Searching crystals of space group P4/mmm for a given net spin moment per atom

Our goal is to find, among 12 crystals of space group P4/mmm, a crystal with a net spin moment per atom of 2.2 μB, to within 0.1 μB. The net spin moment per atom is calculated with LAK in VASP, one candidate at a time. Before any of this, the structures had already been relaxed with PBEsol. The table below lists the density of states near the Fermi level for each candidate, taken from earlier calculations.

| candidate | DOS within 0.2 eV of the Fermi level (states/eV per atom) |
|---|---|
| Fe2CoNi | 0.90 |
| MnCo3Pt2 | 0.70 |
| Mn2Co5Ni | 0.77 |
| Co2NiRu | 0.76 |
| Sr2FeCoO6 | 0.28 |
| SrFeO2 | 0.27 |
| TaFePb2O6 | 0.05 |
| TiNbO4 | 0.55 |
| Co2NiCu | 0.79 |
| LaMg2Mn | 0.85 |
| Ir2Pb2O5 | 0.30 |
| Na2HfVO4 | 0.22 |

Earlier results for crystals of space group P4/mmm show that those with a higher density of states near the Fermi level mostly have a larger net spin moment per atom, and we use this to guide the choice.

1. We start with Ir2Pb2O5, and its net spin moment per atom comes out as 0.2 μB.
2. This is below the target. The next crystal is Fe2CoNi, whose density of states near the Fermi level of 0.90 states/eV per atom is higher. It gives 2.2 μB.

That settles it: this is the crystal we were looking for, found after two runs.